The question is which of 16 crystals that contain titanium reaches a mean nearest-neighbour distance of 1.9431 Å, within 0.0300 Å. Each candidate is calculated in turn, with HSE06 in the unnamed plane-wave code.

For every candidate, the mean atomic mass is known in advance. It is listed below.

| candidate | structure | mean atomic mass (u) |
|---|---|---|
| Ba2CaTi4PbO12 | Fmm2 | 45.27 |
| BaSrTi2O6 | R3m | 41.67 |
| TiVN | P4/nmm | 37.61 |
| TiO2 | rutile | 26.62 |
| SrTiO3 | I4/mcm | 36.70 |
| BaTiO3 | R3m | 46.64 |
| BaCaTi2O6 | Pmm2 | 36.91 |
| BaTiAl2O6 | R32 | 33.52 |
| TiCrN2 | P4/mmm | 31.97 |
| Ca2Ti2S5O | Fmm2 | 35.22 |
| Ba3Ti2TaO9 | P-3m1 | 55.51 |
| TiW3 | Fm-3m | 149.85 |
| Ba2TiRuO6 | P4/mmm | 51.96 |
| BaTi2PbO6 | Pmm2 | 53.63 |
| TiPbS3 | cubic perovskite | 70.25 |
| Zr4TiSn3O16 | Pmm2 | 42.70 |

The choice uses a trend seen before in crystals that contain titanium. Crystals of this kind with a higher mean atomic mass mostly have a larger mean nearest-neighbour distance. TiW3 is calculated first. The mean nearest-neighbour distance is 2.7328 Å. Above the target. Next candidate: Ba2TiRuO6, with a lower mean atomic mass of 51.96 u. Result: 2.1444 Å. The result is too high. Next is a crystal with a lower mean atomic mass: TiO2, with 26.62 u. It gives 1.9385 Å. This is the crystal we were looking for. No further candidate is needed.